The question was at which strain along [1-100] under uniaxial stress the volume per atom of WMoC (P3m1) would reach 12.167 Å³, within 0.010 Å³, and we answered it with WC calculations in GPAW. Only the settings -4.5, -3, -1.5 and 0 % are admissible for the calculations.

We started at 0 % and got 12.348 Å³. Since stretching a crystal usually gives it more volume, and our value was too high, we went to −1.5 % next. It came out at 12.258 Å³. The linear estimate from the last two runs put the target at about −3.0 %, so we went to −3 %, the nearest available setting. That gave 12.171 Å³. So we had hit the target within the tolerance and stopped.